Which pressure gives Al2AsP (R3m) a band gap of 1.92 eV, within 0.01 eV? We address this with HSE06@PBE calculations in GPAW 26.7.0. Structural relaxation preceded these calculations and used PBE. Calculations are available only at 0, 2, 4 and 8 GPa.

The initial setting is 4 GPa. It yields 2.01 eV.

The first value is too high. To learn which way to move, we run at 0 GPa. This gives 2.10 eV.

The last two runs define a straight line. This line meets the target at about 8.0 GPa. We use 8 GPa, the nearest available setting, and obtain 1.93 eV.

It matches 1.92 eV within the tolerance. The search ends after three runs.